# BN (rock salt): band gap against volume per atom

The target is a band gap of 3.38 eV for BN (rock salt), within 0.40 eV. The setting to vary is the volume per atom. Each run uses PBE in the unnamed code. The choice of setting is limited to 3.749, 4.626, 4.629, 5.214, 5.375, 5.537, 5.698 and 6.305 Å³.

At 5.537 Å³, the first run gives 1.05 eV. Too low, and one run gives no direction. A second run follows at 5.698 Å³. It gives 0.84 eV.

The last two runs give a straight line. It reaches the target at about 3.751 Å³. We run at 3.749 Å³, the nearest setting, and get 4.35 eV. A linear estimate from the last two runs gives about 4.288 Å³. The closest setting we can use is 4.626 Å³. The result is 2.38 eV. No available setting hits 3.38 eV. It lies between the results for 3.749 Å³ and 4.626 Å³, and both are outside the tolerance. The best is 3.749 Å³, with 4.35 eV. A straight line between the two results gives about 4.181 Å³.